For AlCuTe2 (I-42d), the strain along [110] under uniaxial stress was varied to bring the mean nearest-neighbour distance to 2.6183 Å, within 0.0004 Å. Each run was a PBE calculation in GPAW 26.7.0. We were able to run the calculations at -2.4, -1.2, 0, +1.2 and +2.4 % and at no other settings.

The first run, at 0 %, gave 2.6170 Å. At this point the value was too low. From physics, stretching a crystal usually moves its atoms apart. Following this, +1.2 % was run next and gave 2.6185 Å. This was within the tolerance of the target, so the search ended. From an interpolation between the runs, exactly 2.6183 Å would be reached at about +1.04 %.